Among 12 crystals that contain copper, one with a longitudinal speed of sound of 5.481 km/s is wanted, to within 0.100 km/s. The longitudinal speed of sound is obtained for each candidate in turn with AM05, using SIESTA.

For every candidate, the mean atomic mass is known in advance:

```
candidate    structure  mean atomic mass (u)
CuAg3Br4         P-43m                 88.35
ScIn2Cu3O6        C2/m                 46.77
GaCuO2            R-3m                 41.32
Cu3AgO2           R-3m                 55.08
CuAgBr2          P-4m2                 82.81
Cu2PbS2         I4/mmm                 79.68
Cu3Ag       Cu3Au type                 74.63
NiCu2         fluorite                 61.93
CdCuS2            P3m1                 60.02
NbCu3S4          P-43m                 51.47
NbCu3Te4         P-43m                 99.24
AlIn2Cu3O6        C2/m                 45.27
```

Among crystals that contain copper, a higher mean atomic mass has mostly gone with a lower longitudinal speed of sound in earlier results, and the choice of candidates is guided by this.

The first calculation, for AlIn2Cu3O6, yields 5.712 km/s. The result is above the target, which points to a crystal with a higher mean atomic mass. NbCu3S4, whose mean atomic mass is 51.47 u, gives 4.318 km/s. The last two results, taken on a straight line, point to a mean atomic mass of about 46.30 u. Of those still untried, ScIn2Cu3O6 (46.77 u) lies closest, and it gives 5.492 km/s. The search therefore ends here, after three runs, with this crystal as the answer.